Choice of a crystal among crystals of space group P-4m2 by density

Of 14 crystals of space group P-4m2, one is sought whose density comes to 5.392 g/cm³, within 0.090 g/cm³. Each candidate is calculated in turn with PBE+D3 in CP2K.

The mean atomic mass of each candidate is already known:

| candidate | mean atomic mass (u) |
|---|---|
| In2SbAs | 106.6 |
| GaAlP2 | 39.7 |
| CdHgI4 | 136.8 |
| NaLi2AgS2 | 34.8 |
| Al2SbAs | 62.7 |
| Ga2AsP | 61.3 |
| Ga2SbAs | 84.0 |
| CdHgBr4 | 105.4 |
| In2PN | 68.7 |
| SiGe2C | 46.3 |
| Mg2CdP2 | 44.6 |
| Al2SbP | 51.7 |
| GaAlAs2 | 61.6 |
| Zn4Te3Se | 90.4 |

For crystals of space group P-4m2, earlier results link a higher mean atomic mass to a higher density in most cases. The choice of the next candidate follows this trend.

1. Starting with CdHgBr4, the result is 5.202 g/cm³.
2. This is too low, so the next candidate has a higher mean atomic mass: In2SbAs, at 106.6 u. It gives 5.449 g/cm³.

With 5.449 g/cm³, In2SbAs meets the target of 5.392 g/cm³ after two runs.